Here 12 crystals that contain silicon are searched for a minimum direct gap of 9.06 eV, within 0.30 eV. GLLB-SC runs in GPAW take them one after another. Geometries were taken from r2SCAN relaxations done before these calculations. Candidates with their known mean atomic mass:

| candidate | mean atomic mass (u) |
|---|---|
| Si8Ge7C (C2) | 46.57 |
| Si3GeO8 (P-4) | 23.74 |
| HfSiO4 (I4_1/amd) | 45.10 |
| Si7Sn (I-42m) | 39.41 |
| Si2Ge2Sn (Cm) | 64.03 |
| SiSn (P6_3mc) | 73.40 |
| Mg2SiGeN4 (Pc) | 25.67 |
| Si3GeO8 (C2/m) | 23.74 |
| SiO2 (C222_1) | 20.03 |
| SiGe (zinc blende) | 50.36 |
| Ca3SiSe (Imma) | 45.46 |
| SiS2 (P6_222) | 30.74 |

Among crystals that contain silicon, those with a higher mean atomic mass mostly have a smaller minimum direct gap, according to earlier results. The choice follows that. The first candidate is SiGe. Its minimum direct gap comes out as 2.28 eV. The last result is below the target, so the search moves to a lower mean atomic mass. SiO2, with 20.03 u, gives 10.09 eV. To bring the value down, the next candidate has a higher mean atomic mass: Mg2SiGeN4 (25.67 u). It returns 5.91 eV. To bring the value up, the next candidate has a lower mean atomic mass: Si3GeO8 (P-4) (23.74 u). It returns 9.02 eV. Done in four runs: this crystal is the one that was looked for.